Crystals that contain molybdenum screened for a given Debye temperature

The task was to find which of 10 crystals that contain molybdenum had a Debye temperature of 637 K, within 10 K. The Debye temperature was calculated with PBEsol in the unnamed code for one candidate at a time.

The table below gives the volume per atom for each candidate, taken from calculations made earlier.

| candidate | volume per atom (Å³) |
|---|---|
| TiMo2CN2 (P-6m2) | 9.811 |
| Pd8Mo (I4/mmm) | 14.530 |
| CoMo2 (I4/mcm) | 13.615 |
| Ti2CuMo (Heusler) | 14.537 |
| TaCo2Mo (Cmmm) | 13.057 |
| MoSiC2 (R3m) | 11.471 |
| LaVMo2 (P2/m) | 19.049 |
| Mo2SiGe3 (Amm2) | 14.437 |
| V2Mo2Si7Ge (Cm) | 13.113 |
| AgPtMo6 (Pm-3) | 15.336 |

The choice of the next candidate followed earlier results for crystals that contain molybdenum, in which a larger volume per atom was mostly accompanied by a lower Debye temperature. We started with CoMo2, which gave 477 K. Since the value was too low, the next candidate had a smaller volume per atom. This was MoSiC2, with a volume per atom of 11.471 Å³, and it gave 635 K. This crystal met the requirement, and no further candidates were checked.